### Finding the biaxial strain in the (001) plane at which V2MoO8 (Cmm2) reaches a target minimum direct gap

The question is at which biaxial strain in the (001) plane the minimum direct gap of V2MoO8 (Cmm2) reaches 1.12 eV, within 0.01 eV. We answer it with PBEsol calculations in VASP. The available runs are at -1, 0, +1 and +2 % only.

The first run, at -1 %, gives 1.28 eV.

The first run used an end of the available range and gave a value above the target. Only settings on one side remain, so +1 % is run next. It gives 1.11 eV.

That lands within the tolerance around the target 1.12 eV, and we stop.

If we interpolate, the exact value 1.12 eV falls at roughly +0.88 %.